## Adjusting pressure to set the mean nearest-neighbour distance of LiLaTi2O6 (I-42m)

Calculations with RPBE in SIESTA were used to find the pressure at which the mean nearest-neighbour distance of LiLaTi2O6 (I-42m) came to 2.0547 Å, to within 0.0009 Å. Runs were available for 0, 1.5, 3 and 4.5 GPa, and only for these.

A first run was made at 0 GPa. It gave 2.0734 Å. It is known that pressure usually brings the atoms closer together. With the value too high, 1.5 GPa was chosen next and gave 2.0672 Å.

Taking a straight line through the previous two runs, the target lay at about 4.5 GPa. 4.5 GPa was the nearest setting available and gave 2.0552 Å. This lay close enough to 2.0547 Å, and the search was ended after three runs.

The runs described above are listed below in the order in which they were carried out.

| pressure (GPa) | mean nearest-neighbour distance (Å) |
|---|---|
| 0 | 2.0734 |
| 1.5 | 2.0672 |
| 4.5 | 2.0552 |